The share of As replaced by P at which Al2Ga2InAs5 (Cm) reaches a chosen volume per atom

For Al2Ga2InAs5 (Cm), the volume per atom is to be brought to 24.4 Å³, within 0.1 Å³, by choosing the share of As replaced by P. Calculations with MACE-MPA-0 in MACE at different settings settle the question. Here the available settings are 0, 20, 60, 80 and 100 %, and results exist for no others.

The search opens with a run at 60 %, which gives 22.9 Å³.

The result falls short of the target, and one run cannot tell us which way to go. A second run at 80 % gives 22.4 Å³.

Since the last step made things worse, we move to 20 % on the opposite side instead. The result is 24.0 Å³.

A straight line through the last two runs reaches the target at about 5 %. The nearest available setting is 0 %, which gives 24.6 Å³.

Since no further setting lies between 0 % and 20 %, and neither of their results is within the tolerance of the target, no setting satisfies the condition. The closest is 0 %, which gives 24.6 Å³. Linear interpolation between the two results suggests that 24.4 Å³ would be met at about 7 %.